### Screening of films with (100) faces that contain nitrogen for a target ionisation energy

Which of 9 films with (100) faces that contain nitrogen has an ionisation energy of 5.7 eV, within 0.1 eV? The ionisation energy is calculated with r2SCAN in GPAW 26.7.0, one candidate at a time.

The following table lists the band gap for every candidate, taken from earlier calculations.

```
candidate,crystal structure,film,band gap (eV)
KH2N(100),P4_2/ncm,7.4 Å,2.531
ScIn2N3(100),Cmc2_1,10.7 Å,1.505
In2AsN(100),Pmn2_1,5.8 Å,0.872
Al2PN(100),P-4m2,16.0 Å,1.041
Sr4MgZnN4(100),Cmmm,10.8 Å,0.527
Sr4CoCuN4(100),C2/m,12.4 Å,0.187
ZrBN2Cl(100),I-4m2,5.9 Å,2.129
NaNO2(100),Imm2,8.9 Å,2.625
HfNbNO3(100),P2_1,5.0 Å,2.708
```

Among films with (100) faces that contain nitrogen, a larger band gap has mostly gone with a higher ionisation energy in earlier results, and the search uses this as a guide.

The first candidate is Sr4MgZnN4(100), with an ionisation energy of 3.2 eV. To raise the result, a crystal with a larger band gap is taken: ZrBN2Cl(100) (2.129 eV). Its result is 6.2 eV. Too high, so the search moves to a smaller band gap. The choice is ScIn2N3(100), with 1.505 eV, which gives 5.6 eV. This is the crystal that was looked for, and the search stops here.